Sought here is the biaxial strain in the (001) plane at which SiO2 (rutile) attains a lattice thermal conductivity at 300 K of 86.37 W/(m K), within 2.00 W/(m K), as calculated with PET-MAD-S 1.6 in UPET. Calculations can only be run at -2, -1, 0, +1 and +2 %.

With the first setting, +1 %, the value is 63.14 W/(m K). Too low so far. A single run cannot show the direction, so the next run is at 0 %, which gives 74.87 W/(m K).

According to a straight line through the last two runs, about -1.0 % should meet the target. The run at -1 %, the closest setting, gives 86.37 W/(m K). This meets the target: at -1 %, the value is 86.37 W/(m K), after three runs in total.